For TaNbAl2N4O2 (P1), the biaxial strain in the (001) plane is sought at which the band gap equals 2.93 eV within 0.01 eV. All runs use PBE in CP2K. Calculations are available only at the following settings: -2, -1, 0, +1 and +2 %.

At -1 %, the starting point, the result is 2.91 eV. This is too low. A single run does not show which way to go, so a second run is made at -2 %. It gives 2.93 eV. Here the result is close enough to 2.93 eV to fall within the tolerance, which ends the search.